Screening films with (11-20) faces that contain arsenic by ionisation energy

Which of 9 films with (11-20) faces that contain arsenic has an ionisation energy of 5.478 eV, within 0.050 eV? Candidates are calculated one at a time, using HSE06@PBE in GPAW. All crystal structures come from an earlier relaxation with PBE. The band gap of every candidate is known from earlier calculations. It is listed below.

```
candidate	crystal structure	film	band gap (eV)
Li3As(11-20)	P6/mmm	11.3 Å	1.43
HgAs2O6(11-20)	P-31m	5.0 Å	4.27
AlInAsP(11-20)	R3m	6.2 Å	1.12
AlGa2As2P(11-20)	P3m1	8.0 Å	1.83
CaCd2As2(11-20)	P-3m1	6.7 Å	0.70
Al3Sb2As(11-20)	P3m1	8.6 Å	1.44
Al5B5As2N8(11-20)	–	7 Å, As at the surface	2.42
In3AsP2(11-20)	P3m1	4.3 Å	2.34
Al2AsP(11-20)	P3m1	7.9 Å	2.52
```

For films with (11-20) faces that contain arsenic, band gap and ionisation energy tend to rise together. Earlier results show a larger band gap mostly paired with a higher ionisation energy. This steers the choice. The first candidate is Al2AsP(11-20). Its ionisation energy comes out at 6.075 eV. The result is too high. Next is AlGa2As2P(11-20), with a smaller band gap (1.83 eV). It gives 5.639 eV. Fitting a straight line to the last two points gives a band gap of about 1.58 eV. Al3Sb2As(11-20), at 1.44 eV, is the nearest match left. It yields 5.318 eV. The search is complete, with three runs made in total. It did not find the wanted crystal. Its band gap should be between 1.44 eV and 1.83 eV, judging by the results and the search rule. The untried candidates all lie outside that range. Al3Sb2As(11-20)'s result of 5.318 eV was the closest.